The share of Hg replaced by Zn giving Hg3Te2S (P3m1) a density of 7.202 g/cm³ (within 0.070 g/cm³) is sought. Each run uses PBE in GPAW. Runs are available only at 0, 11.1, 44.4, 77.8 and 100 %.

The first calculation, at 77.8 %, gives 5.755 g/cm³. To see which way to go from a value that is too low, run at 100 %. It gives 5.120 g/cm³.

Estimate by straight line: 27 %. Next run at 11.1 %: 7.187 g/cm³. This is within the tolerance around the target of 7.202 g/cm³, so the search ends here after three runs.